Task: among 15 crystals of space group P4/mmm that contain oxygen, find one with a Debye temperature of 402.4 K, within 10.0 K. Each candidate is calculated separately with PET-OMat-S in UPET. The following table gives the mean atomic mass, which is known in advance for all candidates:

| candidate | mean atomic mass (u) |
|---|---|
| K2HfMoO6 | 45 |
| Ba2TaAlO6 | 58 |
| GaPb2SbO6 | 70 |
| Ca2TiVO6 | 27 |
| LaCrSO2 | 51 |
| MgCdO2 | 42 |
| K2TiMoO6 | 32 |
| TiTaPb2O6 | 74 |
| Sr3HfMn2O9 | 46 |
| ZrTiPb2O6 | 65 |
| K2ZrMoO6 | 36 |
| La2AlCoO6 | 46 |
| Ca3FeCu2O6 | 33 |
| BaHfTi2O6 | 51 |
| CdCoO2 | 51 |

The choice is guided by earlier results for crystals of space group P4/mmm that contain oxygen, where a lower Debye temperature is mostly found together with a higher mean atomic mass.

The search begins with Ba2TaAlO6, whose Debye temperature is 518.8 K. That is too high, so the next candidate should have a higher mean atomic mass: TiTaPb2O6, with 74 u. It gives 402.5 K. This crystal matches the target of 402.4 K within the tolerance, so it is the one we were looking for.